Suppose we need the minimum direct gap of Ge3SnO8 (Immm) to be 0.901 eV, to within 0.007 eV. At which strain along [010] under uniaxial stress does that happen? Calculations with PBE+D3(BJ) in SIESTA 5.4.2 can tell us. These calculations start from structures that had already been relaxed with PBEsol. Keep in mind that runs can only be done at the following settings: -0.8, 0, +0.8 and +1.6 %.

The first calculation, at 0 %, gives 0.985 eV. Since the result is too high and a single run cannot show the direction, we try −0.8 % next, which gives 1.032 eV.

A straight line through the last two runs reaches the target at about +1.43 %. The nearest available setting is +1.6 %, which gives 0.898 eV. This result is close enough to the target of 0.901 eV, and the search stops here after three runs.